## The effective electron mass of crystals of three elements: looking for a match

The task is to find, among 11 crystals of three elements, a crystal with an effective electron mass of 0.37 mₑ give or take 0.01 mₑ. We work through the candidates one by one, using PBE+D4 in VASP.

Here are the values of minimum direct gap for the candidates, known from earlier calculations.

```
candidate          minimum direct gap (eV)
RbLi2Sb (Heusler)                     1.53
Ga3InS4 (P3m1)                        1.28
InAlSb2 (P-4m2)                       0.53
CsLi2Sb (Heusler)                     1.15
AlIn2N3 (Cmc2_1)                      0.69
GaInS2 (R3m)                          0.93
Zn2BrCl3 (P3m1)                       3.21
Li2MgO2 (P-3m1)                       5.00
Mg2BrCl3 (P3m1)                       4.59
NaInO2 (R-3m)                         2.08
Cu6Br3N (Fm-3m)                       0.61
```

For crystals of three elements, earlier results point to a simple trend: the minimum direct gap and the effective electron mass tend to rise together, so a larger minimum direct gap mostly means a larger effective electron mass. That trend guides our choice. The search opens with Li2MgO2, whose calculated effective electron mass is 0.52 mₑ. Too high. The next candidate should have a smaller minimum direct gap, so we pick Zn2BrCl3, with 3.21 eV, and get 0.35 mₑ. That is too low, so next we take a crystal with a larger minimum direct gap: Mg2BrCl3, whose minimum direct gap is 4.59 eV. It gives 0.36 mₑ. With that, this crystal meets the target of 0.37 mₑ, and no further candidates need checking.